Finding among crystals of four elements a crystal with a given density

The aim is to find, among 11 crystals of four elements, a crystal with a density of 10.1 g/cm³, accepted within 0.3 g/cm³. Each candidate is calculated separately with r2SCAN, using VASP. The search is guided by the mean atomic mass, which is known for each candidate and listed here.

\begin{tabular}{lrr}
\hline
candidate & structure & mean atomic mass (u) \\
\hline
Hf3SiGe2N8 & Pm & 59 \\
NbPbNO2 & P4/mmm & 69 \\
Ta2NbVN4 & Amm2 & 70 \\
Hf2Ti2WN5 & Imm2 & 71 \\
Hf3TiAl2C2 & P-6m2 & 83 \\
Cu7Ag4AuSn4 & P-43m & 97 \\
Al3Sb2As4P & Imm2 & 66 \\
Cd3Hg2Te3Se2 & R3m & 128 \\
CaScSiH & P-6m2 & 29 \\
LiAgAuSn & F-43m & 108 \\
InBAsN & P3m1 & 54 \\
\hline
\end{tabular}

The choice of candidates is guided by earlier results for crystals of four elements: there, a higher mean atomic mass mostly comes with a higher density.

Starting with Hf3TiAl2C2, the calculated density is 8.6 g/cm³. The last result falls short of the target, so Cu7Ag4AuSn4 is calculated next, with a higher mean atomic mass of 97 u. It gives 10.0 g/cm³. This value matches 10.1 g/cm³ within the tolerance, so this crystal is the one that was looked for.